Locating the biaxial strain in the (001) plane at which ZrTiSi2 (Pmn2_1) reaches a set volume per atom

Target: a volume per atom of 16.560 Å³ for ZrTiSi2 (Pmn2_1), give or take 0.060 Å³. The setting to find is the biaxial strain in the (001) plane. Calculations are done with PET-OMat-S in UPET 0.3.1. The available settings are -2.4, -1.2, 0, +1.2 and +2.4 %. There are no runs at any other setting.

Starting point: 0 %, which gives 16.376 Å³. We know that stretching a crystal usually gives it more volume. With the current value too low, that points to +1.2 %, and the run there gives 16.668 Å³. No available setting hits 16.560 Å³ within the tolerance. The two neighbours 0 % and +1.2 % bracket it, and of these +1.2 % is closer, at 16.668 Å³. Linear interpolation between them puts the target at about +0.8 %.